## A target minimum direct gap among crystals of three elements

The question now is which of 9 crystals of three elements has a minimum direct gap of 1.93 eV, to within 0.07 eV. I calculate the minimum direct gap with TPSS in VASP, one candidate at a time. I should add that the structures themselves were relaxed earlier with PBE+D3(BJ), not with the method used for these values.

The table below lists the mean atomic mass of each candidate, which is already known.

```
candidate  structure  mean atomic mass (u)
CrTeO6            Pm                    34
WSeS              Cm                    98
MgSn3O4         P4mm                    56
CrWO6             Pm                    41
WMoS4          P-6m2                    68
SnPbAs2          R3m                   119
NaHS             R3m                    19
In2SeS           R3m                    85
WSeS          P6_3mc                    98
```

Among crystals of three elements, a higher mean atomic mass has mostly gone with a smaller minimum direct gap in earlier results, so I let that steer the search. Starting with WSeS (P6_3mc), I get 1.73 eV. Too low, then. I move to In2SeS, whose mean atomic mass is lower at 85 u, and get 0.69 eV. This goes against the rule of thumb: In2SeS takes me further from the target. So the mean atomic mass is not the whole story, and I keep going. Since the value lies below the target, I choose a crystal with a lower mean atomic mass. This is CrWO6 (41 u), which gives 2.46 eV. A straight line through the last two results puts the target at a mean atomic mass of about 54 u. Of the crystals left, MgSn3O4 comes nearest, at 56 u, and it gives 1.89 eV. MgSn3O4 meets the target of 1.93 eV with 1.89 eV, after four runs.